# Finding the share of Ga replaced by Al that gives Ga2O3 (C2/m) the wanted lattice parameter c

The task is to find out at which share of Ga replaced by Al the lattice parameter c of Ga2O3 (C2/m) equals 5.834 Å, within 0.010 Å, using calculations with MACE-MPA-0+D3(BJ) in MACE. The available settings are 0, 25, 50, 75 and 100 %, and runs can only be done at these values.

The calculation at 100 % comes first and gives 5.649 Å. Here is what we know so far: the first run used the end of the range, and its value is too low. The remaining settings all lie on one side of it. Trying 50 % next, we get 5.736 Å. That was the right direction, but we are still short of the target. Going on to 25 % gives 5.790 Å. Following a straight line through the last two runs, the target should be at about 5 %. So we try 0 %, the nearest available setting, and get 5.839 Å. This falls within the tolerance, so the search is finished.